Task: among 14 crystals of space group Cmmm, identify one whose transverse speed of sound is 4.4 km/s to within 0.1 km/s. The transverse speed of sound is obtained with SevenNet-l3i5 calculations in SevenNet 0.13.0, one crystal at a time. We begin with the volume per atom of each candidate, known from earlier calculations.

| candidate | volume per atom (Å³) |
|---|---|
| Na6BrCl5 | 23.806 |
| Mg3ZnO4 | 9.793 |
| Lu3TaO7 | 13.015 |
| LaNiPt4 | 18.188 |
| Ba3Zr2SnO9 | 15.152 |
| NbAlO4 | 10.678 |
| ZrTi2C | 15.898 |
| HfGeO4 | 11.227 |
| Al2CuIr | 16.351 |
| Mn2Ni9Pt | 11.419 |
| AlCu2Ir | 13.396 |
| CsRb3K2Br6 | 36.908 |
| ThLaPt4Si4 | 18.366 |
| CoCu | 11.346 |

For crystals of space group Cmmm, earlier results show the transverse speed of sound is mostly lower where the volume per atom is larger. That points the way. First, HfGeO4: 3.7 km/s. The result is too low, so a crystal with a smaller volume per atom comes next: Mg3ZnO4, with a volume per atom of 9.793 Å³. It gives 4.4 km/s. Result: Mg3ZnO4 gives 4.4 km/s, which meets the target. Two runs were needed in all.